We seek the biaxial strain in the (0001) plane at which ScGaO3 (P6_3/mmc) attains a mean nearest-neighbour distance of 1.973 Å, within 0.001 Å, using PBEsol calculations in VASP. Calculations are, however, available only at -1, 0, +1 and +2 %, so the answer must be drawn from these settings alone.

We begin at 0 %, which gives 1.968 Å. +2 % is the setting taken next. The reasoning is straightforward: the value is at present too low, and stretching a crystal usually moves its atoms apart. At +2 % the calculation gives 1.975 Å. On a linear estimate, the target should be met at approximately +1.4 %. The closest setting on offer is +1 %, and there the result is 1.973 Å. The target of 1.973 Å is thereby met to within the tolerance, and the search stops here.

The runs described above are listed in the table below, in the order in which they were carried out.

| strain (%) | mean nearest-neighbour distance (Å) |
|---|---|
| 0 | 1.968 |
| 2 | 1.975 |
| 1 | 1.973 |